Among 10 crystals of space group R-3m that contain nitrogen, we look for one that reaches a volume per atom of 7.205 Å³, within 0.200 Å³, calculating each candidate with PBEsol in VASP.

The table below lists the mean atomic mass of each candidate, which is already known:

| candidate | mean atomic mass (u) |
|---|---|
| HfNb3N4 | 64.15 |
| Ti4CN3 | 30.69 |
| YInN2 | 57.94 |
| Si5PbN8 | 32.83 |
| Hf4CN3 | 96.00 |
| HfTi2Nb2N5 | 53.01 |
| B13N2 | 11.24 |
| ZrTiN2 | 41.78 |
| Al3In2N5 | 38.06 |
| In2PN | 68.66 |

Among crystals of space group R-3m that contain nitrogen, a higher mean atomic mass mostly goes with a larger volume per atom, as earlier results show. The search uses this to choose its candidates. For Al3In2N5, the first candidate, the calculated volume per atom is 9.992 Å³. This is too high, so the next candidate has a lower mean atomic mass: B13N2, with 11.24 u. It gives 7.114 Å³. This value meets the target of 7.205 Å³, so the search has found its crystal.